## Cu3Sn (Pmmn): choosing the biaxial strain in the (001) plane to reach a target volume per atom

The question here is at which biaxial strain in the (001) plane the volume per atom of Cu3Sn (Pmmn) reaches 13.36 Å³, within 0.02 Å³. We answer it with LDA calculations in SIESTA 5.4.2. Only the settings -2.4, -1.2, 0, +1.2 and +2.4 % can be computed, and the search is restricted to these values.

The first run, at 0 %, gives 13.47 Å³. The result so far is too high, and stretching a crystal usually gives it more volume. On that basis the search continues with -1.2 %, which returns 13.37 Å³. The run at -1.2 %, with 13.37 Å³, is within tolerance, so -1.2 % is the answer. In total we needed two runs.